Candidates among point defects in crystals that contain arsenic for a required change in volume per atom

The task is to find, among 11 point defects in crystals that contain arsenic, one whose change in volume per atom equals 1.07 % within 0.20 %. Each candidate is calculated in turn with GPAW at the PBE+D3(BJ) level. In the following table, the distance to the site's neighbours known from earlier calculations is shown for each candidate.

| candidate | crystal structure | defect | mean distance to neighbours (Å) |
|---|---|---|---|
| Al3Sb2As | P3m1 | 25% Si | 2.488 |
| As2Te3 | C2/m | I-doped, cell of 30 atoms | 3.159 |
| BiAsTe2Se | R3m | 14.3% P | 2.813 |
| Al2AsP | P-4m2 | Ge-doped, cell of 32 atoms | 2.439 |
| GaInAsN | Pmm2 | 25% Si, −2% biaxial strain in the (100) plane | 2.423 |
| As4P3Cl3 | Pc | Sb-doped, cell of 40 atoms | 2.658 |
| RhAsI | P3m1 | Sn-doped, cell of 27 atoms | 2.610 |
| In4As3P | Amm2 | 25% Pb | 2.752 |
| SiPbAs2 | R3m | In-doped, −1.5% biaxial strain in the (0001) plane, cell of 28 atoms | 2.678 |
| As2Se3 | C2/m | S-doped, cell of 30 atoms | 2.507 |
| SbAsF6 | Pm | Ge-doped, cell of 32 atoms | 1.811 |

For point defects in crystals that contain arsenic, a larger change in volume per atom has mostly been found together with a larger distance to the site's neighbours in earlier results, and candidates are chosen on this basis. The search is begun with In4As3P with 25% Pb, for which 5.73 % is obtained. The value exceeds the target. Next, GaInAsN with 25% Si is chosen for its smaller distance to the site's neighbours (2.423 Å), and -2.58 % is obtained. By a straight line through the last two points, the target lies near a distance to the site's neighbours of 2.568 Å. Sn-doped RhAsI, with 2.610 Å, comes closest and gives 1.58 %. As the value lies above the target, S-doped As2Se3 is selected, having a smaller distance to the site's neighbours of 2.507 Å. It gives -0.63 %. On the basis of the results obtained and the rule by which the search was guided, the wanted crystal is expected to have a distance to the site's neighbours between 2.507 Å and 2.610 Å. No untried candidate falls within this range, and the search is therefore closed without a match. The closest result, 1.58 %, was obtained for Sn-doped RhAsI.